We seek a crystal with an elastic constant C12 of 39.7 GPa, within 1.0 GPa, among 11 crystals of space group P3m1 that contain phosphorus. Each candidate is calculated in turn with SevenNet-0, using SevenNet.

The mean nearest-neighbour distance of every candidate is known from earlier calculations. The following table collects these values.

```
candidate	mean nearest-neighbour distance (Å)
TaWMoP3	2.474
Li3LaAsP	2.661
ZnInNiP	2.409
AlTlAsP	2.509
InBP2	2.116
In6AsP5	2.577
AlGaInP3	2.414
Li3LaSbP	2.717
Al2GaP3	2.382
Al4Bi2SbP	2.607
Li3LaBiP	2.710
```

In crystals of space group P3m1 that contain phosphorus, the elastic constant C12 and the mean nearest-neighbour distance have mostly varied in opposite directions in earlier results. The search relies on this tendency when choosing candidates. Li3LaSbP is calculated first. The result is 30.5 GPa. The result is below the target. Moving to a smaller mean nearest-neighbour distance leads to Li3LaAsP, whose mean nearest-neighbour distance is 2.661 Å. The calculation gives 35.5 GPa. Drawing a straight line through the two latest results gives a mean nearest-neighbour distance of roughly 2.614 Å. Among those left, Al4Bi2SbP lies nearest, at 2.607 Å. It yields 34.1 GPa. The result for Al4Bi2SbP moved away from the target, against the rule of thumb. The mean nearest-neighbour distance is therefore not all that counts. The search goes on. Since the result is too low, a candidate with a smaller mean nearest-neighbour distance is chosen. In6AsP5 has a mean nearest-neighbour distance of 2.577 Å and gives 39.9 GPa. This crystal meets the target of 39.7 GPa within the tolerance. Four runs were needed in total.